This section searches for the share of Pd replaced by Ni that brings the formation energy of YAlPd (P-62m) to -0.6110 eV/atom, within 0.0100 eV/atom. All runs use PBE in GPAW 26.7.0. Only the settings 0, 33.3, 66.7 and 100 % are open to us for calculations.

We begin with a run at 0 %, which gives -0.8771 eV/atom. I start at one end of the range, and the result falls short. This leaves settings on one side only. With 66.7 %, the value becomes -0.7092 eV/atom. Since the last step brings us closer without reaching the target, we go on to 100 %, which gives -0.6136 eV/atom. The search stops here, with three runs in total, because this value matches -0.6110 eV/atom closely enough.